### Finding the share of Nb replaced by Ta that gives NbN (I4_1md) a set band gap

Using RPBE in VASP, we searched for the share of Nb replaced by Ta giving a band gap of 0.463 eV for NbN (I4_1md), to within 0.010 eV. The available runs covered 0, 25, 50, 75 and 100 % and no other settings.

The first run, at 100 %, gave 0.580 eV. With the first run at one end of the range and its value too high, the remaining settings all lay on one side. We ran 50 % next and obtained 0.485 eV. The direction was right but the step too small, so we tried 25 %. This gave 0.458 eV. It was within the tolerance, so the search stopped there.